Which of these 9 crystals that contain silicon comes to an elastic constant C33 of 204.14 GPa within 10.00 GPa? Candidates are taken one at a time, with PET-OMAD-S calculations in UPET.

The mean nearest-neighbour distance of each candidate is known from earlier calculations:

\begin{tabular}{lrr}
\hline
candidate & structure & mean nearest-neighbour distance (Å) \\
\hline
Si7GeC8 & R3m & 1.891 \\
LaSiGe & P6\_3/mmc & 2.711 \\
LaAg3Si2 & P6/mmm & 2.725 \\
Si5Sn3 & P3m1 & 2.486 \\
HfAgSi2 & P4/nmm & 2.678 \\
Hf3Si3N8 & R3 & 1.800 \\
ScCo2Si2 & I4/mmm & 2.352 \\
Si3Sn2Pb3 & R3m & 2.678 \\
YPd2Si2 & I4/mmm & 2.525 \\
\hline
\end{tabular}

Earlier results for crystals that contain silicon show that those with a larger mean nearest-neighbour distance mostly have a lower elastic constant C33, which guides the choice here.

Starting with LaAg3Si2: 158.47 GPa. That is too low, so a crystal with a smaller mean nearest-neighbour distance is next: HfAgSi2, whose mean nearest-neighbour distance is 2.678 Å. It gives 167.16 GPa. The value falls short, so we pick YPd2Si2, with a smaller mean nearest-neighbour distance of 2.525 Å. Result: 208.67 GPa. That matches the target of 204.14 GPa. Search closed after three runs.